# The strain along [11-20] under uniaxial stress at which SiO2 (P6_3/mmc) reaches a target uniaxial stress

The task is to set the strain along [11-20] under uniaxial stress so that the uniaxial stress of SiO2 (P6_3/mmc) is 2.8 GPa, give or take 0.4 GPa. We use non-SCC DFTB calculations in DFTB+. Only the following settings are possible for the runs: -2.4, -1.2, +1.2 and +2.4 %.

We start at -2.4 %. The result is -3.8 GPa. The value so far is too low. We know that more stretching needs more tensile stress. So the next run used -1.2 %. It gave -1.9 GPa. The last step went the right way, but not far enough. So we go further, to +1.2 %. This gives 1.8 GPa. A linear estimate from the last two runs gives about +1.8 %. The closest setting we have is +2.4 %. The run there gives 3.6 GPa. The search ends without a match. The target is 2.8 GPa. The results for +1.2 % and +2.4 % lie on either side of it, but neither is close enough. The best is +2.4 %, which gave 3.6 GPa. Linear interpolation puts the target at about +1.9 %.